Which of 11 crystals of space group Immm has a density of 1.96 g/cm³, within 0.20 g/cm³? We calculate density for one candidate at a time, at the PBEsol level with VASP 6.6.1. Known values of mean atomic mass for all candidates are given in the following table.

```
candidate   mean atomic mass (u)
Y2TaNbO8                   48.30
NbVSn2O8                   42.44
Sr2CdPt2                  135.56
Ta4VC5                     83.48
Cu2Ag                      78.32
BaY2PtO5                   65.58
Ti4WN5                     44.53
Al2GaN3                    27.62
Zn3Se2S                    64.36
ZrHf2Nb2N5                 70.41
K4NaCl5                    35.66
```

The choice of candidates relies on a trend from earlier results for crystals of space group Immm: a higher mean atomic mass mostly goes with a higher density.

1. We begin with Y2TaNbO8, obtaining 6.12 g/cm³.
2. A lower mean atomic mass is needed, and K4NaCl5 (35.66 u) is calculated next, returning 2.06 g/cm³.

With this, the crystal sought is found after two runs.